Screening band gaps of crystals of space group R3m that contain nitrogen

Search among 9 crystals of space group R3m that contain nitrogen for one with a band gap of 4.5 eV, with a tolerance of 0.1 eV. The band gap of each candidate is calculated in turn, with HSE06 in the unnamed code. Before these calculations, all crystal structures had been relaxed with r2SCAN.

For guidance, the table gives the known mean atomic mass of every candidate.

```
candidate  mean atomic mass (u)
AlBN2                      16.5
Ga5AsP3N                   53.0
YSc3InN5                   40.9
Ga2In5N7                   58.0
AgCSN                      41.5
YAlGa2N4                   38.9
Lu2YAlN4                   65.2
In5AsP3N                   75.6
Al5AsP3N                   31.7
```

Within crystals of space group R3m that contain nitrogen, earlier results mostly pair a higher mean atomic mass with a smaller band gap. The selection follows this.

A first calculation on Ga5AsP3N returns 0.0 eV. Below target, so the next pick is AlBN2, whose mean atomic mass, 16.5 u, is lower. Result: 4.5 eV. That matches the target within tolerance, and the search ends with this crystal.